Here is how I searched the 10 crystals that contain barium for one with a formation energy of -2.13 eV/atom, to within 0.10 eV/atom. Each formation energy was calculated separately with MACE-MPA-0 in MACE 0.3.16. Earlier calculations give the mean nearest-neighbour distance for every candidate, and I have collected these in the following table.

```
candidate	structure	mean nearest-neighbour distance (Å)
BaZrAl4SiGe3	Pm	2.606
BaSc2HfO6	Pmc2_1	2.150
BaCd3S4	Pm-3m	2.905
BaHf3O6	P4/mmm	2.231
Ba6TeCN2	P-6m2	2.895
BaCaHf2O6	I4mm	2.176
Ba3Ta2O8	R-3m	2.050
BaSrZr2O6	Imm2	2.228
BaSrGe2S6	P-6m2	2.618
Ba2Hf2S5O	I4/mmm	2.544
```

The choice was guided by earlier results for crystals that contain barium, where those with a larger mean nearest-neighbour distance mostly also have a higher formation energy.

To begin with I took BaSc2HfO6, which gave -3.43 eV/atom. To bring the value up, the next candidate needed a larger mean nearest-neighbour distance, so I took Ba2Hf2S5O (2.544 Å), which gave -2.08 eV/atom. That makes this crystal the one being looked for, and the search stops here.